## Finding the pressure that gives MgZnF4 (I4_1/amd) a chosen band gap

The aim here is to find the pressure at which the band gap of MgZnF4 (I4_1/amd) reaches 4.843 eV, to within 0.020 eV. This was done with calculations using PBE+D3 in SIESTA. In practice, runs were possible at the following settings and no others: 0, 2.5, 5 and 7.5 GPa.

At 0 GPa, the first calculation gives 4.630 eV. The first run used the setting at one end of the available range, and the value it gave was too low. This meant that only the settings on one side of it were left to try, so the next run used 2.5 GPa, which gave 4.744 eV. The last two runs, joined by a straight line, point to about 4.7 GPa. At 5 GPa, the closest setting to that, the value is 4.835 eV. This is within the tolerance, so the search ended here.

The runs are set out below in the order they were done.

```
pressure (GPa)	band gap (eV)
0	4.630
2.5	4.744
5	4.835
```